Let's search 11 crystals of space group I-42d that contain phosphorus for one whose band gap comes to 1.087 eV, within 0.020 eV, calculating one candidate at a time with LDA in CP2K.

We can write down the formation energy for each candidate, since earlier calculations already give it:

```
candidate  formation energy (eV/atom)
ZnSnP2                         -0.192
MgSiP2                         -0.408
CdGeP2                         -0.089
ZnGeP2                         -0.229
CdSnP2                         -0.070
CdSiP2                         -0.199
Ga2AsP                         -0.377
Ga2SbP                         -0.262
Al2AsP                         -0.566
ZnSiP2                         -0.335
MgGeP2                         -0.292
```

Because earlier results for crystals of space group I-42d that contain phosphorus show a higher formation energy mostly paired with a smaller band gap, the formation energy guides which candidate to try.

Starting with MgSiP2, we get a band gap of 1.288 eV. The value is too high. A crystal with a higher formation energy is taken next, MgGeP2 (-0.292 eV/atom), and gives 1.446 eV. Here the rule of thumb fails, since MgGeP2 ends up further from the target, so something besides the formation energy plays a part. Since the value is above the target, I choose CdGeP2, whose formation energy is higher at -0.089 eV/atom. Its result is 0.923 eV. From a straight line through the last two results, we'd want a formation energy around -0.153 eV/atom. That points to ZnSnP2 (-0.192 eV/atom), with a result of 0.987 eV. This undershoots. The search turns to ZnGeP2, whose formation energy is lower at -0.229 eV/atom. The result is 1.093 eV. So this is the crystal we were looking for.